Which of 12 crystals that contain titanium has a volume per atom of 13.440 Å³, within 0.300 Å³? The volume per atom is calculated with PBEsol in Quantum ESPRESSO, one candidate at a time. We already know the mean atomic mass of every candidate. The values are listed here.

| candidate | structure | mean atomic mass (u) |
|---|---|---|
| Ti2SiSn | P-6m2 | 60.6 |
| HfTiNbN3 | P3m1 | 60.2 |
| SrHfTi2O6 | P4/mmm | 45.8 |
| ZrHfTiGeO8 | P2 | 43.2 |
| TiNi4SnO8 | F-43m | 37.8 |
| Zr2HfTiSe8 | Pmm2 | 86.7 |
| ZrTiNb | P-6m2 | 77.3 |
| Hf2Ti3N5 | R-3m | 57.1 |
| TiSi3C4 | P3m1 | 22.5 |
| Zr2HfTi2N5 | R3m | 52.7 |
| TiAl2Ru3 | P-3m1 | 67.5 |
| HfTiCN | P4/mmm | 63.1 |

Among crystals that contain titanium, earlier results link a higher mean atomic mass to a larger volume per atom in most cases. This guides the search.

The first candidate is Zr2HfTi2N5. Its volume per atom comes out at 10.732 Å³. This is too low. So a crystal with a higher mean atomic mass is next: HfTiCN, with a mean atomic mass of 63.1 u. It gives 10.767 Å³. The value falls short of the target. A higher mean atomic mass is called for. ZrTiNb has 77.3 u and gives 18.607 Å³. By a straight line through the last two results, the target needs a mean atomic mass of about 67.9 u. We pick TiAl2Ru3, whose mean atomic mass of 67.5 u is closest. It gives 13.489 Å³. This meets the target of 13.440 Å³, so the search ends here.